**Finding the share of In replaced by Ga that gives InAs (zinc blende) a chosen mean nearest-neighbour distance**

At which share of In replaced by Ga does the mean nearest-neighbour distance of InAs (zinc blende) equal 2.4796 Å, within 0.0090 Å? Calculations with revPBE+D3(BJ) in CP2K 2026.2 settle it. Settings are fixed in advance. They are 0, 25, 50, 75 and 100 %, and runs are possible at these only.

At 100 %, the first calculation gives 2.4485 Å. No setting lies past the one used first. That first value was too low. The search can therefore move in one direction only. It moves to 50 %, which gives 2.5119 Å.

The last two runs suggest, on a straight line, a setting of about 75 %. The nearest available one is 75 %. At 75 %, the value is 2.4814 Å. The result meets the target of 2.4796 Å within the tolerance. The search stops after three runs.